We want to find the biaxial strain in the (001) plane at which GeSnO4 (I4_1md) has a density of 6.319 g/cm³, give or take 0.020 g/cm³. To find it, we run rigid-ion Morse calculations in LAMMPS 22 Jul 2025. The available settings are limited to -1.5, 0, +1.5 and +3 %.

The first calculation is done at 0 %. It comes out at 6.612 g/cm³. Our current value is too high, and stretching a crystal usually lowers its density. The search therefore moves to +3 %, which gives 6.326 g/cm³. The result is close enough to the target, so we are done after two runs.